### Determination of the biaxial strain in the (001) plane at which SiGe (zinc blende) reaches a specified mean nearest-neighbour distance

This entry records the search for the biaxial strain in the (001) plane at which the mean nearest-neighbour distance of SiGe (zinc blende) reaches 2.3949 Å, within 0.0009 Å. Each run is a Tersoff calculation performed in LAMMPS. Calculations are available only at the following settings: -1, -0.5, 0, +0.5 and +1 %.

The search begins at 0 %, where the result is 2.3996 Å.
So far the result is too high. It is known that stretching a crystal usually moves its atoms apart. The search therefore moves to -1 %, which yields 2.3902 Å.
A linear estimate based on the last two results places the target near -0.50 %. The closest setting that can be used is -0.5 %, and it yields 2.3949 Å.
The result is within the tolerance, so no further run is needed. In total, three runs were made.